To find the pressure at which MoSi2 (I4/mmm) has a lattice parameter a of 3.144 Å (within 0.001 Å), I ran a series of LDA calculations with ABINIT 10.8.3. Runs are only possible at 0, 1.5, 3, 4.5 and 6 GPa, so the answer has to come from one of those settings.

The first run, at 0 GPa, gives 3.173 Å. The value so far is too high, and since pressure usually shortens the lattice parameters, the next setting to try is 1.5 GPa, which gives 3.166 Å.

A linear estimate from the last two results points to roughly 6.2 GPa. Running at 6 GPa, the nearest setting to that, gives 3.145 Å. This is close enough to the target of 3.144 Å, and the search ends after three runs.

For reference, here are all the runs described above, in the order I made them:

```
pressure (GPa)  a (Å)
0               3.173
1.5             3.166
6               3.145
```